Among 12 crystals that contain tin, one with a band gap of 2.451 eV within 0.100 eV is sought. Candidates are calculated one after another using LDA in Quantum ESPRESSO. Values of mean nearest-neighbour distance for the candidates, obtained in earlier calculations, are collected in the table below.

```
candidate    structure  mean nearest-neighbour distance (Å)
LiMgPtSn         F-43m                                2.748
HfTiSn2O6        Fm-3m                                2.115
GeSnO4          I4_1md                                1.899
MgSnO2            P4mm                                2.025
Ti3SnC4          P-43m                                2.037
Li8SnO6         P6_3cm                                1.910
ScPd2Sn        Heusler                                2.784
MgSn2O5           Cmcm                                2.003
SnP        zinc blende                                2.626
HfSnO4            Cmmm                                2.058
PtSn2         fluorite                                2.770
Sn2Se3S           P3m1                                2.660
```

Among crystals that contain tin, a larger mean nearest-neighbour distance has in earlier results mostly gone together with a smaller band gap, and the selection follows this relation. Calculated first, Ti3SnC4 has a band gap of 1.216 eV. Since the result is too low, Li8SnO6 is chosen next for its smaller mean nearest-neighbour distance (1.910 Å). Its calculation yields 2.524 eV. The result matches the target of 2.451 eV within the tolerance, so this is the crystal that was looked for.